We want the share of Se replaced by S at which Se (P3_121) has a band gap of 1.719 eV. A tolerance of 0.070 eV is allowed. The runs use rSCAN in GPAW 26.7.0. Before these calculations, the structures had been relaxed with PBE+D3(BJ). Runs are possible only at 0, 16.7, 50, 83.3 and 100 %.

We start at 16.7 %. The result is 0.878 eV. This is too low. One run does not show which way to go. So a second run is made at 0 %. It gives 0.652 eV. The last two runs define a straight line. It meets the target at roughly 79 %. At 83.3 %, the nearest setting, we get 1.720 eV. That is close enough to 1.719 eV. We stop here.